# Screening crystals of four elements by minimum direct gap

The question: which of 11 crystals of four elements has a minimum direct gap of 2.62 eV, within 0.10 eV? We calculate the minimum direct gap with HSE06 in VASP 6.6.1, one candidate at a time. The structures used here had already been relaxed with PBEsol. Here are the candidates with their known mean atomic mass:

| candidate | structure | mean atomic mass (u) |
|---|---|---|
| HfTiSi2O8 | I-4m2 | 34.21 |
| RbTiCuN2 | P-4m2 | 44.98 |
| LiSbSeO | R3m | 55.92 |
| YScAl2O6 | P-3m1 | 28.38 |
| MgZn2CdO4 | Amm2 | 41.43 |
| MgCdTeSe | Pmm2 | 85.82 |
| AlGa2AsP2 | Cm | 50.55 |
| Zr2HfGeS8 | C222 | 57.50 |
| ZrHfGe2O8 | Amm2 | 45.25 |
| TaCu3Se3S | R3m | 80.07 |
| LiIn2CuTe4 | I-4 | 101.32 |

For crystals of four elements, earlier results suggest a simple rule: a higher mean atomic mass mostly means a smaller minimum direct gap. We follow it here. First up is Zr2HfGeS8, with a minimum direct gap of 1.30 eV. The value is too low. Going to a lower mean atomic mass, the next candidate is HfTiSi2O8 at 34.21 u, giving 4.38 eV. The last two results, joined by a straight line, suggest a mean atomic mass of about 47.52 u. Nearest among the rest is ZrHfGe2O8 with 45.25 u, and it comes out at 2.63 eV. So this is the crystal we wanted, and the search ends here.